# Adjusting the thickness of a film with (10-10) faces until CdSe (wurtzite) has the wanted minimum direct gap

The question is at which thickness of a film with (10-10) faces the minimum direct gap of CdSe (wurtzite) reaches 2.0 eV, within 0.1 eV. I answer it with MS2 calculations in VASP. I relaxed the crystal structures beforehand with r2SCAN, a different method from the one behind these values. The available runs cover 3.8, 7.6, 11.4 and 15.2 Å, with nothing in between.

The first result, at 7.6 Å, is 1.6 eV. That falls short of the target, but one run alone does not show which way to go. At 11.4 Å I get 1.4 eV. Wrong direction, so 3.8 Å, on the other side, is next. It gives 2.0 eV. That is within the tolerance, and the search stops here.